**Tuning the band gap of WMoSe2S2 (P-6m2): a search over biaxial strain in the (0001) plane**

The band gap of WMoSe2S2 (P-6m2) is calculated at several values of biaxial strain in the (0001) plane with PBE+D3(BJ) in VASP 6.6.1, until it reaches 0.645 eV to within 0.020 eV. Runs can be carried out at -1, -0.5, 0, +0.5 and +1 %, and nowhere in between.

The initial calculation, at 0 %, returns 0.600 eV.

Too low, but with only one point the direction is unclear. A second run at -1 % gives 0.810 eV.

The target lies between the results at -1 % and 0 %, so the next run is at -0.5 %, between the two. It gives 0.704 eV.

The search stops here with no setting inside the tolerance. Between the neighbouring settings -0.5 % and 0 % the result passes 0.645 eV, and a straight line through the two results reaches it at roughly -0.22 %. The closest actual result is that of 0 %, 0.600 eV.

Each calculation mentioned above appears in the following table, ordered as it was run.

```json
[
  {"strain (%)": 0, "band gap (eV)": 0.600},
  {"strain (%)": -1, "band gap (eV)": 0.810},
  {"strain (%)": -0.5, "band gap (eV)": 0.704}
]
```